The aim is to find, among 14 crystals that contain iron, one with a volume per atom of 7.67 Å³, within 0.30 Å³. Candidates are calculated one by one with PBEsol in GPAW 26.7.0. For every candidate the mean atomic mass is known in advance:

```
candidate          mean atomic mass (u)
MnInFeCo (F-43m)                     71
Fe6CoGe (P4/mmm)                     58
Fe2Co3Pd3 (P-4m2)                    76
FeB (Pnma)                           33
LiZnFe2As2 (Pmma)                    56
FeRu (CsCl type)                     78
Fe2TeSe (C222)                       80
BaFe2S3 (Cmcm)                       58
ZrGa2Fe2 (I4/mmm)                    68
Fe2NiW2 (Cmmm)                      108
FeAu7 (Fm-3m)                       179
V2CrFe (P4/mmm)                      52
Fe8Ni3Cu (P-3m1)                     57
Zn4Fe3 (C2/m)                        61
```

Among crystals that contain iron, a higher mean atomic mass has mostly gone with a larger volume per atom in earlier results. The choice follows this trend. Starting with FeRu gives 12.47 Å³. Above the target. V2CrFe has a lower mean atomic mass, 52 u, and gives 11.67 Å³. Too high. Next comes FeB, with a lower mean atomic mass of 33 u. Result: 7.81 Å³. A match. Search finished after three runs.